At which biaxial strain in the (001) plane does the density of Bi2S2O (P4/nmm) reach 7.596 g/cm³, within 0.009 g/cm³? Calculations with rev-vdW-DF2 in VASP 6.6.1 answer this. Values are available at -2.25, -1.5, -0.75 and 0 %. Other settings have no entries.

First run: at 0 %, 7.528 g/cm³. The value so far is too low. Since stretching a crystal usually lowers its density, the next run uses -1.5 %. It gives 7.650 g/cm³. The last two runs give a linear estimate of about -0.84 %. The next run is at -0.75 %, the nearest available setting. It gives 7.591 g/cm³. That is within the tolerance. In total the search took three runs.